## Matching a required surface energy among films with (10-10) faces

Which of 15 films with (10-10) faces reaches a surface energy of 3.1 J/m², within 0.1 J/m²? Candidates are calculated one after another with PET-OMat-S in UPET. Earlier calculations provide the following mean nearest-neighbour distances for the candidates.

| candidate | crystal structure | film | mean nearest-neighbour distance (Å) |
|---|---|---|---|
| Co3Mo(10-10) | P6_3/mmc | 4.4 Å | 2.43 |
| Sc2AlN3(10-10) | P-3m1 | 5.3 Å | 1.94 |
| SrAs(10-10) | P-62m | 21.4 Å | 2.86 |
| ScHfSi(10-10) | P6_3/mmc | 8.1 Å | 2.79 |
| LaY(10-10) | R-3m | 4.2 Å | 3.50 |
| ReMo(10-10) | R-3m | 4.0 Å | 2.55 |
| ZrN(10-10) | NiAs type | 11.1 Å | 2.26 |
| FeAuTe2(10-10) | P-3m1 | 14.3 Å | 2.69 |
| Mg2Zn(10-10) | P-62m | 9.3 Å | 2.80 |
| Al3NiCu2(10-10) | P-3m1 | 10.7 Å | 2.49 |
| Cu5W(10-10) | P6_322 | 7.8 Å | 2.49 |
| Zr2TaC3(10-10) | P-3m1 | 5.6 Å | 2.12 |
| CaGa2(10-10) | P6_3/mmc | 7.7 Å | 2.86 |
| ReB2(10-10) | P6_3/mmc | 7.6 Å | 1.91 |
| TiCuSn(10-10) | P6_3mc | 7.7 Å | 2.66 |

Earlier results for films with (10-10) faces show that those with a larger mean nearest-neighbour distance mostly have a lower surface energy. This guides the choice of the next candidate.

1. Starting with ReMo(10-10), the calculated surface energy is 2.8 J/m².
2. The result is below target. Next is Al3NiCu2(10-10), with a smaller mean nearest-neighbour distance of 2.49 Å, giving 1.3 J/m².
3. For Al3NiCu2(10-10), the result departs from the target despite its mean nearest-neighbour distance. The search goes on. To raise the value, ReB2(10-10) (mean nearest-neighbour distance 1.91 Å, so smaller) is tried: 3.1 J/m².

The result lies within the tolerance, so the search stops at this crystal.